For In3TlBi3Sb (Amm2), we look for the biaxial strain in the (001) plane that brings the mean nearest-neighbour distance to 3.182 Å, allowing a deviation of 0.001 Å, and we do so by running PBE calculations in the unnamed plane-wave code. Here the choice is limited: a run can be performed at -1.5, 0, +1.5 and +3 %, and at no other setting.

At 0 %, the first calculation gives a value of 3.163 Å. To correct a value that is too low, we use the fact that stretching a crystal usually moves its atoms apart. It points to +3 % as the next setting, for which we find 3.182 Å. The result therefore lies close enough to the target of 3.182 Å, and we stop after two runs.